Using VASP 6.6.1 with PBE, the electronic permittivity is calculated for one candidate at a time, to find which of 14 crystals that contain lithium has a value of 5.76, within 0.20. The table below lists the band gap of each candidate, taken from earlier calculations.

\begin{tabular}{lr}
\hline
candidate & band gap (eV) \\
\hline
Cs2LiInCl6 (Fm-3m) & 2.765 \\
LiO (P-62m) & 1.841 \\
LiNbMoO6 (R3) & 2.588 \\
NaLiCl2 (P4/mmm) & 5.428 \\
LiTaN2 (R-3m) & 1.310 \\
NaLi6BiO6 (R-3m) & 1.401 \\
LiYSeO (P3m1) & 1.503 \\
CsLi6BiO6 (R-3m) & 1.483 \\
Li2MgC2O6 (R-3) & 4.556 \\
Li4H3ClO3 (P2\_1/m) & 4.686 \\
NaLi3Br4 (Pm-3m) & 4.591 \\
Li2TaNbO6 (P4mm) & 1.782 \\
Sr2Li2Mg2O5 (P-3m1) & 3.245 \\
Li2ZrN2 (P-3m1) & 1.710 \\
\hline
\end{tabular}

Among crystals that contain lithium, the electronic permittivity has mostly been found to decrease as the band gap becomes larger in earlier results, so this helped decide which candidate to try next.

Starting with LiTaN2, the electronic permittivity comes out as 8.54. The value is too high. The next choice is therefore Sr2Li2Mg2O5, which has a larger band gap of 3.245 eV, and its result is 3.60. A straight line through the two latest results points to a band gap near 2.399 eV. The remaining candidate closest to this is LiNbMoO6 (2.588 eV). The calculation yields 5.73. The result is within the tolerance, which means this crystal is the answer, found after three runs.